**A crystal with a set density, sought among crystals of space group Cmc2_1**

Sought: which of 15 crystals of space group Cmc2_1 has a density of 3.115 g/cm³, within 0.100 g/cm³. The density is calculated with LDA in SIESTA, one candidate at a time. The mean atomic mass of each candidate is already known and is listed below.

| candidate | mean atomic mass (u) |
|---|---|
| Mg2CdSe2S | 58.50 |
| Si3GeC2 | 30.15 |
| MgZn2TeSe2 | 73.43 |
| Ga3P2N | 47.52 |
| GaCuO2 | 41.32 |
| MgZnCdTeSe2 | 81.27 |
| Ba2PbAs2 | 126.34 |
| Sc3BN4 | 25.21 |
| Ti2SN2 | 31.16 |
| Ti2N2O | 27.95 |
| Sc2GaN3 | 33.61 |
| MgCd2TeSe2 | 89.11 |
| LiSi2N3 | 17.52 |
| Ga3As2N | 62.17 |
| Al3BN4 | 18.47 |

Earlier results for crystals of space group Cmc2_1 show that those with a higher mean atomic mass mostly have a higher density. This was used to guide the choice.

For Si3GeC2, taken first, the density is 3.853 g/cm³. The value lies above the target. A lower mean atomic mass is therefore sought, and LiSi2N3, at 17.52 u, gives 3.054 g/cm³. This crystal meets the target. The search was completed in two runs.